# Setting the effective hole mass of Mg3HgTe3S (Pmm2) by adjusting the strain along [100] under uniaxial stress

The question is at which strain along [100] under uniaxial stress the effective hole mass of Mg3HgTe3S (Pmm2) reaches 0.411 mₑ, within 0.002 mₑ. I answered it with calculations using LAK in VASP. Before these runs, all structures were relaxed with PBEsol. Runs were only possible at -1, -0.5, 0, +0.5 and +1 %, so the answer is limited to those points.

First try: +0.5 %, which gives 0.465 mₑ. That is too high, and one run doesn't show which way to go, so the second run is at −0.5 %. It gives 0.411 mₑ. That matches 0.411 mₑ within tolerance, so the search is done.